### A target band gap among crystals that contain mercury

A band gap of 1.0 eV, within 0.1 eV, is the target for a search among 12 crystals that contain mercury. Each candidate is calculated in turn with HSE06 in VASP. The calculations were performed on structures relaxed in advance with PBEsol.

The table below lists the known mean atomic mass of each candidate.

```
candidate,structure,mean atomic mass (u)
Hg2BiSbAs2,Pm,147
Cd4HgSe2S3,R3m,90
HgO,zinc blende,108
CaZrHg2S4,Pc,83
Hg4TeSe3,P3m1,146
CdCu4HgSi2Se8,Pm,78
In2HgTe4,I-4,134
MgHgTe2,P3m1,120
HgCdTe2,Cm,142
Li2HgSnSe3S,Cm,75
CdHgTeSe,Pmm2,130
Cd2HgF6,C2/m,60
```

Among crystals that contain mercury, a higher mean atomic mass has mostly gone with a smaller band gap in earlier results. The choice of candidate is guided by this.

The band gap of Hg2BiSbAs2, taken first, comes out as 0.0 eV.

As the last value lies below the target, MgHgTe2, with a lower mean atomic mass of 120 u, follows. It yields 1.0 eV.

This result is close enough to 1.0 eV, and the crystal is taken as the one sought. In total, two runs were made.